Adjusting biaxial strain in the (001) plane to reach a set density for CuAuSn4Pb4 (C2)

Runs with PET-OMat-S in UPET are used to locate the biaxial strain in the (001) plane at which the density of CuAuSn4Pb4 (C2) equals 9.52 g/cm³, within 0.01 g/cm³. Settings that can be run are limited to -1, 0, +1 and +2 %.

Starting at 0 %, the result is 9.43 g/cm³.

Value too low at this point. Because stretching a crystal usually lowers its density, the correction points toward -1 %. Run at -1 %: 9.52 g/cm³. The target was 9.52 g/cm³, and this result is within tolerance. Done.